Calculations with PET-OMat-S in UPET 0.3.1 were used to establish at which pressure the lattice parameter a of Zn2Sn3O8 (C2/m) comes to 9.941 Å, with a tolerance of 0.020 Å. Only the settings 0, 1.5, 3 and 4.5 GPa can be used for the runs.

The first setting tested was 0 GPa, giving 10.058 Å. It is known that pressure usually shortens the lattice parameters. Because the current value is too high, 1.5 GPa was chosen next, and it yielded 9.980 Å. This moved towards the target without reaching it. Continuing in the same direction, 3 GPa gave 9.901 Å. Between 1.5 GPa and 3 GPa, two adjacent settings, the target of 9.941 Å is crossed, but neither result is close enough to it. The nearest value is 9.980 Å, for 1.5 GPa. By linear interpolation, the target would be reached at about 2.2 GPa.